Which of 13 crystals of three elements has a Young's modulus of 149.7 GPa, to within 3.0 GPa? To find out, the Young's modulus is calculated for one candidate at a time with EAM in LAMMPS.

Earlier calculations already give the volume per atom of each candidate, as the table below shows.

```
candidate  structure  volume per atom (Å³)
CoNi2Pt3        C2/m                 12.74
Al2CoPt2        Imm2                 14.46
AgAuPt          C2/c                 15.82
Fe6CoPd         Amm2                 11.94
Ag2Au3Pt5         P1                 15.64
Co2NiPd         R-3m                 12.22
Pt6WMo2         C2/m                 15.62
FeCoPd          P3m1                 12.70
CoNi2Cu         P4mm                 11.17
CoNiPt2         P3m1                 12.96
AgAuPd2         Pmm2                 15.80
AuPd3Pt         Pmmn                 15.15
Fe9CoPd2      P4/mmm                 12.06
```

For crystals of three elements, past results indicate that the volume per atom and the Young's modulus tend to move in opposite directions. A larger volume per atom therefore points to a lower Young's modulus, which informs the next choice.

For AuPd3Pt, the first crystal calculated, the Young's modulus is 131.7 GPa.

That is too low, so the next candidate should have a smaller volume per atom: Al2CoPt2, with 14.46 Å³. It gives 148.9 GPa.

That settles it: this is the crystal that meets the target of 149.7 GPa.